Target: a mean nearest-neighbour distance of 1.938 Å, within 0.030 Å. Candidates: 11 crystals that contain calcium. Each is calculated in turn with r2SCAN in VASP. Known mean atomic mass for each candidate:

| candidate | structure | mean atomic mass (u) |
|---|---|---|
| Ca4SnAs | I4mm | 59 |
| CaAl2O4 | P2_1/m | 23 |
| CaPtO3 | Cmcm | 57 |
| CaZnGeSb2 | P-6m2 | 84 |
| SrCaTa2O6 | P4/mmm | 59 |
| CaNiH3 | cubic perovskite | 20 |
| CaZrO3 | P4mm | 36 |
| CaNb2O6 | Fm-3m | 36 |
| NaCa4AsO3 | P-6m2 | 34 |
| CaCuP | P6_3/mmc | 45 |
| CaWPb2O6 | I4/m | 73 |

For crystals that contain calcium, mean atomic mass and mean nearest-neighbour distance mostly rise together: a higher mean atomic mass, a larger mean nearest-neighbour distance. This guides which candidate comes next. The search starts with CaZnGeSb2. The result is 2.794 Å. Above the target. A lower mean atomic mass is needed, so CaZrO3 comes next, with 36 u. Its result is 2.099 Å. A linear estimate from the last two results gives a mean atomic mass of about 25 u. The nearest candidate left is CaAl2O4 (23 u). Result: 1.947 Å. That matches 1.938 Å. Search done after three runs.